Out of 15 crystals of space group Imm2 that contain germanium, we want one whose Debye temperature comes to 455.3 K, with a tolerance of 20.0 K. The Debye temperature is computed with PET-OMAD-S in UPET, one candidate after another.

From earlier calculations we already know the volume per atom of every candidate. The values are collected here:

```
candidate,volume per atom (Å³)
Si3Ge3Sn4,26.30
Si8GeC,17.95
Mg6SiGeSn,22.62
W4Si3Ge5,14.33
Pd3PtSiGe3,15.13
GeSn2Pb2,34.78
SiGe2Sn3,27.84
SiGe5Pb4,29.29
W4SiGe7,14.71
SrZrAl2Ge2,20.68
W5Si9Ge,13.53
Si3GeSn2,24.86
Si3Ge2Sn,22.98
Si7Ge3,20.71
Ge4Sn2Pb3C,27.35
```

For crystals of space group Imm2 that contain germanium, earlier results suggest that the volume per atom and the Debye temperature move in opposite directions: a larger volume per atom mostly means a lower Debye temperature. The choice of candidate follows this rule.

The search begins with GeSn2Pb2. Its Debye temperature is 147.5 K. That is too low, so we move to a crystal with a smaller volume per atom: Si7Ge3, at 20.71 Å³. It gives 454.3 K. That matches the target within the tolerance, and the search ends with this crystal.